Selecting from crystals that contain arsenic by effective hole mass

Using GLLB-SC in GPAW 26.7.0, we calculate the effective hole mass of 10 crystals that contain arsenic one after the other until one reaches 0.94 mₑ within 0.04 mₑ. The crystal structures used here come from an earlier relaxation with PBE+D3(BJ). Earlier calculations give the band gap of each candidate, as the following table lists.

```
candidate  structure  band gap (eV)
BiAsTeSe2        R3m            0.8
SbAsS3        Pmn2_1            1.7
As4P3Br3          Cm            0.9
SrPbAsBr        Pmm2            1.2
Zn2AsBr           P2            1.0
As2S3            P-1            2.7
BiAsS2I2      Pmc2_1            2.5
HfAsI           P3m1            2.0
SrPbAsI         Pmm2            1.0
As2Te2S          R3m            0.5
```

For crystals that contain arsenic, previous results indicate that band gap and effective hole mass mostly rise together, so that a larger band gap points to a larger effective hole mass. This serves as a guide in the search.

We begin with SrPbAsI, which gives 0.83 mₑ. This result is too low, so we turn to a crystal with a larger band gap: SrPbAsBr, whose band gap is 1.2 eV. It gives 0.95 mₑ. The crystal therefore satisfies the condition, and the search stops here.